**Which of the crystals of space group R3m reaches a target maximum zone-centre phonon frequency without LO shift**

Using PBEsol in VASP 6.6.1, we calculate the maximum zone-centre phonon frequency without LO shift of 13 crystals of space group R3m one after another until one reaches 472.98 cm⁻¹ within 20.00 cm⁻¹.

The table below lists the volume per atom of each candidate from earlier calculations.

```
candidate   volume per atom (Å³)
AlGaBi2                    31.86
CuBiPI                     25.01
AlTlAsP                    24.87
Zn3Hg2TeS4                 23.13
AlN                        10.48
MgZnCd3Te5                 32.77
LiAlTe2                    29.16
AgBiPI                     25.71
NiS                        13.19
LiAlSe2                    22.79
Be4CdS5                    16.01
KNaNb2O6                   12.59
Ga5SbAs3P                  23.29
```

The choice follows a trend from earlier results for crystals of space group R3m: those with a larger volume per atom mostly show a lower maximum zone-centre phonon frequency without LO shift. For Ga5SbAs3P, the first candidate, we obtain a maximum zone-centre phonon frequency without LO shift of 342.86 cm⁻¹. Being below the target, this points to a crystal with a smaller volume per atom, and LiAlSe2, at 22.79 Å³, yields 463.05 cm⁻¹. With this result, the search finds the crystal that matches the target of 472.98 cm⁻¹.